The question considered here is at which strain along [110] under uniaxial stress the band gap of Ba2ZrSnO6 (P4/mmm) reaches 3.224 eV, to within 0.020 eV. It is answered by calculations with PBEsol in GPAW 26.7.0. It should be understood that results can be obtained solely at -2, -1, 0, +1 and +2 %.

The initial run is made at 0 %. It gives 3.345 eV.

Being too high, this value calls for a second run, since the direction of change cannot be inferred from one result. At -2 % the value is 3.483 eV.

Drawing a straight line through the two most recent results, one expects the target at roughly +1.8 %. At +2 %, the nearest setting to this, the value is 3.180 eV.

According to a straight line through the last two points, the target lies at about +1.4 %. Of the available settings, +1 % is nearest. It yields 3.261 eV.

Between the adjacent settings +1 % and +2 % the result passes the target of 3.224 eV, yet neither falls within the tolerance. Interpolating linearly gives about +1.5 % as the point where the target would be reached. Of the two, +1 % comes closest, at 3.261 eV.